Target: volume per atom of AlGaO3 (R3m) equal to 10.033 Å³ within 0.003 Å³, varying biaxial strain in the (0001) plane. Method r2SCAN+D3(BJ), code VASP. The setting can only take the values -1, -0.5, 0, +0.5 and +1 %.

The initial calculation at -0.5 % gives 10.042 Å³.

That is too high, and one run does not show which direction helps, so I ran -1 % as well: 10.078 Å³.

That step went the wrong way, so next is 0 %, on the other side: 10.025 Å³.

The target of 10.033 Å³ falls between the results for -0.5 % and 0 %, which are adjacent settings, and both miss it by more than the tolerance. Best available: 0 %, giving 10.025 Å³. A straight line between the two reaches the target near -0.24 %.